TiNb3CN3 (P4/mmm): biaxial strain in the (001) plane required for a given in-plane stress

The question was at which biaxial strain in the (001) plane the in-plane stress of TiNb3CN3 (P4/mmm) would be 11.448 GPa, with a tolerance of 1.000 GPa. It was answered by runs with r2SCAN in VASP. The runs were restricted to the following settings: -2, -1, +1 and +2 %.

A first calculation at +1 % yielded 5.679 GPa. The result up to this point was too low. Because more stretching needs more tensile stress, the setting was changed to +2 %. This gave 11.510 GPa. This was within the tolerance, and the search ended.